Which of 11 crystals of space group Pm that contain sulfur had an effective hole mass of 0.278 mₑ, within 0.010 mₑ? We calculated one candidate after another with PBEsol in VASP 6.6.1. From earlier calculations, the candidates had the following values of band gap:

| candidate | band gap (eV) |
|---|---|
| Ga4SeS3 | 1.7 |
| Zn2Pb6Se5S3 | 0.5 |
| Hg2Pb6Se5S3 | 0.7 |
| Cd2SeSO6 | 2.4 |
| Cd2Pb6Se5S3 | 0.4 |
| Cd2Ag4GeSnS8 | 0.4 |
| AlIn3S4 | 1.2 |
| Zn3Cd2HgS6 | 1.0 |
| Ag2SeC2SN2 | 1.9 |
| MgZnCd2TeS3 | 1.1 |
| CdZnS2 | 1.3 |

We relied on a trend seen earlier for crystals of space group Pm that contain sulfur, where those with a larger band gap mostly also had a larger effective hole mass. We started with Ag2SeC2SN2, which gave 0.597 mₑ. The result was above the target, so AlIn3S4 came next, at a smaller band gap of 1.2 eV. It gave 0.421 mₑ. Since the result was too high, we chose Zn3Cd2HgS6, with a smaller band gap of 1.0 eV. It gave 0.272 mₑ. This crystal was the one sought, which ended the search.